To find the biaxial strain in the (0001) plane giving BiSe (P-3m1) a strain normal to the plane of 1.19 % (tolerance 0.10 %), a series of PBE+D3(BJ) calculations was run in VASP. Permitted settings for the runs: -1, -0.5, +0.5 and +1 %.

The search starts at +0.5 %, with a result of -0.61 %. The last value is too low. Because a crystal that is stretched in a plane usually gets thinner across it, the search moves to -0.5 %. The result there is 0.55 %. A linear estimate from the last two points puts the target near -1.05 %. The run at -1 %, the closest available setting, gives 1.13 %. The result is within the tolerance, so no further runs are needed. Total: three runs.